### Selecting among crystals of space group P-3m1 by density

This section identifies which of 10 crystals of space group P-3m1 reaches a density of 8.27 g/cm³ to within 0.40 g/cm³. Each candidate is calculated in turn with PBE in the unnamed plane-wave code.

For each candidate, the mean atomic mass is available in advance, as listed below.

| candidate | mean atomic mass (u) |
|---|---|
| Mg2CdS3 | 43 |
| Ru2C3 | 48 |
| Ti5WC6 | 41 |
| Si | 28 |
| Pb3O2 | 131 |
| W | 184 |
| Y | 89 |
| Hf4O3 | 109 |
| Ca3Cl2 | 38 |
| WMo5 | 111 |

The choice of candidates follows a trend from earlier results for crystals of space group P-3m1: a higher mean atomic mass mostly comes with a higher density.

1. We start with Hf4O3, which gives 13.22 g/cm³.
2. Being above the target, the result calls for a lower mean atomic mass. The next candidate, Ru2C3 at 48 u, gives 8.14 g/cm³.

This matches the target of 8.27 g/cm³, so the search ends with this crystal.